Tuning the density of SrBiSbO6 (P312) through the pressure

I wanted to find the pressure at which SrBiSbO6 (P312) has a density of 6.9 g/cm³ (tolerance 0.1 g/cm³), so I ran the unnamed code with PBEsol at several settings. Any run I do has to be at one of 0, 5, 10, 15 and 20 GPa, as no other settings are possible.

My first run, at 0 GPa, gave 6.2 g/cm³. The last result was too low, and since pressure raises the density, 5 GPa was the sensible next setting. That run gave 6.6 g/cm³. A straight line through the last two runs reaches the target at about 8.8 GPa. The nearest setting I could use was 10 GPa, and it gave 6.9 g/cm³. This meets the target of 6.9 g/cm³ within the tolerance, and I ended the search after three runs.